The share of Lu replaced by Zr at which the density of states near the Fermi level of LuAu (CsCl type) reaches 0.52 states/eV per atom, within 0.01 states/eV per atom, is sought here by calculations with WC in SIESTA. The crystal structures had previously been relaxed with PBE. The settings considered here are restricted to 0, 6.25, 12.5 and 25 %.

The search is begun at 12.5 %, where 0.70 states/eV per atom is found. Since the value is too high and the direction of change is not yet known, a second calculation is carried out at 25 %, yielding 0.73 states/eV per atom. The change moved the value away from the target. A run on the opposite side, at 6.25 %, yields 0.59 states/eV per atom. The last step went in the right direction but not far enough, so 0 % is tried next. It gives 0.52 states/eV per atom. This lies within the tolerance, and the search was concluded after four runs.